At which biaxial strain in the (001) plane does the mean nearest-neighbour distance of InBSbAs (Pmm2) reach 2.2755 Å, within 0.0006 Å? Calculations with PBEsol in GPAW answer this. The choice of setting is restricted to -1, -0.5, 0, +0.5 and +1 %.

Starting at +0.5 % gives 2.2832 Å. The value so far is too high. Since stretching a crystal usually moves its atoms apart, the next setting is -0.5 %, which gives 2.2759 Å. This meets the target within the tolerance, and no further runs are needed.